# Finding the strain along [0001] under uniaxial stress at which GeC (P6_3mc) reaches a target mean nearest-neighbour distance

Here the strain along [0001] under uniaxial stress is varied until the mean nearest-neighbour distance of GeC (P6_3mc) comes to 1.990 Å, allowing 0.002 Å either way. Each run is a GFN1-xTB calculation in tblite. The set of settings is fixed at -4.5, -3, -1.5 and 0 %, and runs outside that set are not possible.

At -3 % the result is 1.972 Å.

So far the result is too low, and because stretching a crystal usually moves its atoms apart, the search moves to 0 %. That run gives 2.003 Å.

Drawing a straight line through the last two points puts the target near -1.3 %. I used -1.5 %, the closest available setting, and got 1.990 Å.

That counts as a match for the target, and the search is finished after three runs.

Here are all the runs described above, in the order they were made:

| strain (%) | mean nearest-neighbour distance (Å) |
|---|---|
| -3 | 1.972 |
| 0 | 2.003 |
| -1.5 | 1.990 |